At which share of Te replaced by Se does the density of GeTe (R-3m) reach 5.517 g/cm³, within 0.030 g/cm³? This is determined by calculations with rVV10 in the unnamed code. No settings other than 0, 25, 50, 75 and 100 % were considered in the calculations.

The search is started at 75 %, where 5.108 g/cm³ is obtained. This is too low, and the direction cannot be told from one run, so a second run is made at 25 %, giving 5.388 g/cm³.

The target is estimated at about 2 % by a straight line through the two latest runs. The nearest setting that can be used is 0 %, and it gives 5.535 g/cm³. This value lies within the tolerance, so the search was concluded after three runs.